Choosing among crystals that contain scandium by effective hole mass

Among 14 crystals that contain scandium, which one has an effective hole mass of 2.750 mₑ, to within 0.090 mₑ? Each candidate is calculated in turn with mBJ, using VASP 6.6.1. Each crystal structure was first relaxed with PBEsol, and the calculations were then performed on the relaxed structures. Earlier calculations give the minimum direct gap of each candidate, as listed in the table below.

| candidate | minimum direct gap (eV) |
|---|---|
| ScGaO3 (R3c) | 6.021 |
| LaScNb2O8 (I-4) | 4.375 |
| YScGaN3 (Imm2) | 2.531 |
| ScAl2InO6 (I-42m) | 3.493 |
| ScAl2BiO6 (R3) | 3.852 |
| ScZn2Al3O8 (R-3m) | 5.512 |
| ScBN2 (R3m) | 3.665 |
| YScBi2O6 (R3) | 3.430 |
| ScInO3 (R32) | 5.020 |
| YScAlN3 (Imm2) | 2.025 |
| ScGaN2 (R-3m) | 3.757 |
| Sc2AlInN4 (I-4m2) | 2.563 |
| ScGaSi2O7 (C2) | 6.071 |
| ScAl2GaO6 (I-42m) | 3.828 |

In earlier results for crystals that contain scandium, crystals with a larger minimum direct gap have usually had a larger effective hole mass. The search makes use of this trend.

The first candidate is YScGaN3, whose effective hole mass comes out at 0.591 mₑ. To bring the value up, we pick a crystal with a larger minimum direct gap: ScGaO3, at 6.021 eV. This gives 2.371 mₑ. The value lies below the target, and the next choice is therefore ScGaSi2O7, with a larger minimum direct gap of 6.071 eV. Its result is 2.721 mₑ. This time the target is met: ScGaSi2O7 gives 2.721 mₑ. In total, three runs were needed.